At which biaxial strain in the (001) plane does the density of LuScSi2O7 (C2) come to 4.93 g/cm³, within 0.01 g/cm³? This is answered with MACE-MPA-0 in MACE. Runs are available only at -3, -1.5, 0, +1.5 and +3 %.

Starting at 0 %, the value is 4.78 g/cm³. So far the value is too low. It is known that stretching a crystal usually lowers its density. The search therefore moves to -3 %, which gives 4.93 g/cm³. This meets the target of 4.93 g/cm³ within the tolerance. The search is complete.